The question is which of 10 carbon interstitials in crystals that contain nickel has a defect formation energy of 1.5 eV, within 0.1 eV. The defect formation energy is calculated for one candidate at a time with MACE-MPA-0 in MACE.

The candidates and their maximum shifts of a host atom, as obtained in earlier calculations, are as follows:

| candidate | crystal structure | defect | max. shift of a host atom (Å) |
|---|---|---|---|
| NiSi2 | fluorite | C interstitial, cell of 25 atoms | 0.59 |
| Al6Co3NiRu2 | Pmmm | C interstitial, cell of 25 atoms | 0.37 |
| NiGe2 | fluorite | C interstitial, cell of 25 atoms | 0.66 |
| Ni3PtSi4 | Pm | C interstitial, cell of 33 atoms | 0.20 |
| Ni3Pt | Cu3Au type | C interstitial, cell of 33 atoms | 0.06 |
| Al7Ni | I4/mmm | C interstitial, cell of 33 atoms | 0.10 |
| MnNi3 | Cu3Au type | C interstitial, cell of 33 atoms | 0.07 |
| CoNiB2 | Amm2 | C interstitial, cell of 25 atoms | 0.29 |
| CoNi2S4 | spinel | C interstitial, cell of 29 atoms | 1.23 |
| NiPdP | P-62m | C interstitial, cell of 28 atoms | 0.62 |

Among carbon interstitials in crystals that contain nickel, earlier results indicate that a larger maximum shift of a host atom usually goes with a higher defect formation energy. That trend is used to guide the search. First up is the C interstitial in Al7Ni, with a result of 0.9 eV. That is too low, so the next candidate should have a maximum shift of a host atom that is larger: the C interstitial in CoNiB2, with 0.29 Å. It gives 3.4 eV. Following a linear estimate based on the last two results, a maximum shift of a host atom near 0.15 Å should hit the target. Among the candidates left, the C interstitial in Ni3PtSi4 (0.20 Å) is nearest and gives 2.4 eV. Going by the results so far and the rule that guided the search, the crystal we want should have a maximum shift of a host atom somewhere between 0.10 Å and 0.20 Å, but none of the candidates still untried falls in that range. The closest result came from the C interstitial in Al7Ni, at 0.9 eV, so this is where the search ends after three runs.